Calculations with PBEsol in VASP are used to find the strain along [110] under uniaxial stress at which the mean nearest-neighbour distance of MnZnAs (P4/nmm) comes to 2.4994 Å, within 0.0004 Å. The available runs cover -1, 0, +1 and +2 % and nothing in between.

At 0 %, the first calculation yields 2.5020 Å.

It is known that stretching a crystal usually moves its atoms apart. With the current value too high, the search moves to -1 % and obtains 2.4995 Å.

This result falls inside the tolerance, and the search stops here.